To find a crystal among 14 crystals that contain indium with a mean nearest-neighbour distance of 3.077 Å to within 0.040 Å, sequential optB86b-vdW calculations were carried out in VASP.

The previously known mean atomic mass of the candidates is tabulated below.

```
candidate           mean atomic mass (u)
AlIn2N3 (I-4m2)                     49.8
GaInN2 (R-3m)                       53.1
InN (zinc blende)                   64.4
InNiAgPd (P3m1)                     97.0
AlInAsP (P3m1)                      61.9
GaIn2Sb2P (I-4m2)                   95.6
LiIn (Fd-3m)                        60.9
InAs (zinc blende)                  94.9
ScIn3 (Cu3Au type)                  97.4
AlGaIn2As3P (R3m)                   72.8
InCoAgPd (P3m1)                     97.0
GaIn2Sb2P (P3m1)                    95.6
InS (R3m)                           73.4
GaIn3 (Cmmm)                       103.5
```

Among crystals that contain indium, a higher mean atomic mass had mostly gone with a larger mean nearest-neighbour distance in earlier results, and this was used to select the next candidate.

First, 2.046 Å was obtained for AlIn2N3.

This result was too low, so a crystal with a higher mean atomic mass was taken next: GaIn3, with 103.5 u, gave 3.084 Å.

This value fell within the tolerance, so the crystal was accepted and the search was concluded.